## Matching a target effective electron mass across crystals of space group Cm

For 11 crystals of space group Cm, PBE+D3 calculations in CP2K 2026.2 determine the effective electron mass one crystal at a time until one matches 0.07 mₑ within 0.01 mₑ.

The following table lists the minimum direct gap for each candidate, taken from earlier calculations.

| candidate | minimum direct gap (eV) |
|---|---|
| AlGa2InS6 | 1.219 |
| MgZnSe2 | 1.724 |
| MgZn3Te4 | 1.221 |
| MgZn3O4 | 1.244 |
| Cd2SbPS6 | 1.393 |
| Cd4B3SbO10 | 2.674 |
| MgZn3Se4 | 1.445 |
| AlGaInAs3 | 0.403 |
| MgZn3S4 | 2.300 |
| AlGa2InSe6 | 0.407 |
| GaAl3N4 | 3.578 |

Earlier results for crystals of space group Cm show that those with a larger minimum direct gap mostly have a larger effective electron mass. This guides the choice among the candidates.

We start with Cd4B3SbO10, whose effective electron mass comes out as 1.03 mₑ. To bring the value down, the next candidate is AlGaInAs3, with a smaller minimum direct gap of 0.403 eV. It gives 0.03 mₑ. From a straight line through the last two points, the target lies at a minimum direct gap near 0.494 eV. The nearest remaining crystal, AlGa2InSe6 at 0.407 eV, returns 0.16 mₑ. After three runs, the search stops with no crystal found. The results and the search rule place the minimum direct gap of the wanted crystal between 0.403 eV and 0.407 eV. No untried candidate lies in this interval. The nearest value comes from AlGaInAs3, with 0.03 mₑ.